Screening films with (11-20) faces for a target electron affinity

This search looks among 10 films with (11-20) faces for one with an electron affinity of 5.277 eV, within 0.090 eV. Candidates are calculated one by one with PBEsol in VASP 6.6.1. The band gap of every candidate is known from earlier calculations. We list them below.

| candidate | crystal structure | film | band gap (eV) |
|---|---|---|---|
| Si3Sn(11-20) | R3m | 4.0 Å, H-capped | 1.96 |
| GaInN2(11-20) | P3m1 | 10.1 Å | 0.73 |
| AlIn2Sb2P(11-20) | P3m1 | 4.4 Å | 1.46 |
| ZnCdO2(11-20) | P3m1 | 16.8 Å | 0.41 |
| AlBN2(11-20) | – | 7 Å, Al at the surface | 2.46 |
| In5Sb3AsP(11-20) | R3m | 8.9 Å | 0.79 |
| Zn4Se3S(11-20) | R3m | 7.9 Å | 2.04 |
| YCuO2(11-20) | R-3m | 5.3 Å | 1.64 |
| MgGeN2(11-20) | R3m | 8.0 Å | 0.72 |
| ZnHgSeS(11-20) | R3m | 4.1 Å | 1.73 |

We choose candidates using a trend in earlier results for films with (11-20) faces. In these, the electron affinity is mostly smaller when the band gap is larger.

We start with MgGeN2(11-20), which gives 4.263 eV. The value falls short of the target. ZnCdO2(11-20), whose band gap is smaller at 0.41 eV, is calculated next. It gives 5.238 eV. This crystal is the one we looked for. The search ends here.